For Cu2TeSe (P-6m2), the strain along [0001] under uniaxial stress is adjusted until the calculated mean nearest-neighbour distance lies within 0.0009 Å of 2.6275 Å. All runs use r2SCAN in the unnamed code. Runs can be performed at -1.6, -0.8, 0, +0.8 and +1.6 %, and at no other setting.

A first calculation at 0 % returns 2.6320 Å. Present result: too high. Relevant relation: stretching a crystal usually moves its atoms apart. Next setting: −0.8 %. Result at −0.8 %: 2.6275 Å. The deviation from 2.6275 Å is within the tolerance. The search is complete after two runs.